This memo describes a search for the thickness of a film with (110) faces at which NaAlAsI (Fmmm) has an ionisation energy of 4.256 eV, within 0.009 eV. Each run is a calculation with PBE in GPAW 26.7.0. Calculations can be run only at the following settings: 5.9, 8.8, 11.7 and 14.7 Å.

The search begins at 11.7 Å. The result is 4.298 eV.
The value is too high, and a single run does not indicate the direction. A second run at 8.8 Å therefore follows, and it gives 4.380 eV.
That step was in the wrong direction. We turn around and run at 14.7 Å, which gives 4.256 eV.
This is within the tolerance, so the search ends here after three runs.

All of the runs described above appear in the table below, listed in order of execution.

\begin{tabular}{lr}
\hline
thickness (Å) & ionisation energy (eV) \\
\hline
11.7 & 4.298 \\
8.8 & 4.380 \\
14.7 & 4.256 \\
\hline
\end{tabular}